## Adjustment of the volume per atom of Rb (bcc) by variation of share of Rb replaced by Cs

For Rb (bcc), the share of Rb replaced by Cs was sought at which the volume per atom equals 95.725 Å³ to within 1.000 Å³, using GPAW 26.7.0 with PBEsol. No settings other than 0, 25, 50, 75 and 100 % are accessible in the calculations.

The search was started at 75 %, where a value of 101.190 Å³ was obtained.

The value exceeds the target, and with a single point the direction of change is unknown. A second calculation at 25 % gave 89.893 Å³.

A linear estimate from the last two results places the target near 51 %. The closest available setting is 50 %, which gave 95.421 Å³.

This is within the tolerance of the target, and the search was ended after three runs.